## Finding the share of Mo replaced by W that gives MoS2 (R3m) a chosen mean nearest-neighbour distance

The share of Mo replaced by W is adjusted until the mean nearest-neighbour distance of MoS2 (R3m) lies within 0.0004 Å of 2.4075 Å. Each run uses PBE+D3(BJ) as implemented in VASP. Only the settings 0, 33.3, 66.7 and 100 % are accessible in the calculations.

The search begins at 0 %, which gives 2.3987 Å.

The first run was made at an extreme setting. Its result was too low. This left only the settings on one side as candidates. The next choice was 33.3 %, which gave 2.4009 Å.

The last step went the right way but not far enough. The next run is at 66.7 %, further on. It gives 2.4040 Å.

The direction was correct, but the step was too short. At 100 %, the result is 2.4073 Å.

At 100 %, the value 2.4073 Å lies within the tolerance. The search ends after four runs.